At which biaxial strain in the (110) plane does the mean nearest-neighbour distance of BaLi4N2 (I4_1/amd) reach 2.098 Å, within 0.001 Å? Calculations with PBEsol in VASP answer this. Calculations are available only at -0.5, 0, +0.5 and +1 %.

A first run at 0 % yields 2.093 Å.

With the value too low and given that stretching a crystal usually moves its atoms apart, the next run uses +0.5 %. It gives 2.097 Å. The result is within the tolerance, so the search stops here, after two runs.